Among 11 crystals of space group Cm, one with a formation energy of −0.25 eV/atom within 0.05 eV/atom is sought. PBE calculations in VASP treat one candidate at a time. Earlier calculations give the mean nearest-neighbour distance of each candidate, listed below.

| candidate | mean nearest-neighbour distance (Å) |
|---|---|
| AlGa2P3 | 2.38 |
| W4Si5Ge3 | 2.62 |
| Al2Ga3SbAs3P | 2.47 |
| Al5SbAs3P3 | 2.43 |
| Al2In3As5 | 2.56 |
| Ga2In4As3N3 | 2.24 |
| Zn2Cd6Se5S3 | 2.54 |
| Hf2Ta3WC6 | 2.23 |
| HfTa2Nb4N7 | 2.18 |
| Zn4Ge3SnO12 | 1.84 |
| Ti2SnPb3O9 | 2.02 |

The candidates are crystals of space group Cm. Earlier results for crystals of space group Cm indicate that a larger mean nearest-neighbour distance mostly comes with a higher formation energy, and this guides which candidate is tried.

The first candidate is Ti2SnPb3O9, with a formation energy of −2.02 eV/atom. Below target, so a larger mean nearest-neighbour distance is needed. W4Si5Ge3, at 2.62 Å, gives −0.16 eV/atom. A linear estimate through the last two points gives a mean nearest-neighbour distance of about 2.59 Å, so Al2In3As5, at 2.56 Å, is next. It yields −0.33 eV/atom. The search did not find the wanted crystal. Its mean nearest-neighbour distance should fall between 2.56 Å and 2.62 Å, going by the rule followed and the results from three runs. No candidate left untried lies in that interval. The closest result was for Al2In3As5, with −0.33 eV/atom.